This entry seeks, among 12 crystals of two elements, one with a shear modulus of 50 GPa, within 1 GPa. The shear modulus is calculated for one candidate at a time with PET-OMat-S in UPET 0.3.1.

Known values of the volume per atom from earlier calculations are collected for all candidates here.

| candidate | structure | volume per atom (Å³) |
|---|---|---|
| TiTa6 | R-3 | 18.1 |
| AgMo3 | Pm-3n | 16.0 |
| Ag4Pt | R-3m | 17.1 |
| FeRh | CsCl type | 13.5 |
| YAg | CsCl type | 24.2 |
| Nb7Ru | I4/mmm | 17.7 |
| Si9Pb | R3m | 22.1 |
| YIn3 | Cu3Au type | 25.3 |
| MoSi | CsCl type | 14.1 |
| SnS | rock salt | 25.0 |
| InSn5 | F222 | 28.2 |
| Y4Se3 | R-3m | 25.9 |

For crystals of two elements, earlier results show that the shear modulus is mostly lower where the volume per atom is larger. This rule guides which candidate comes next.

The first candidate is YAg, with a shear modulus of 28 GPa. With the result too low, AgMo3 is chosen for its smaller volume per atom of 16.0 Å³. It returns 42 GPa. Since the result falls short of the target, FeRh follows, its volume per atom being smaller at 13.5 Å³. The result is 50 GPa. Here the crystal that was looked for is found, and no further candidates are needed.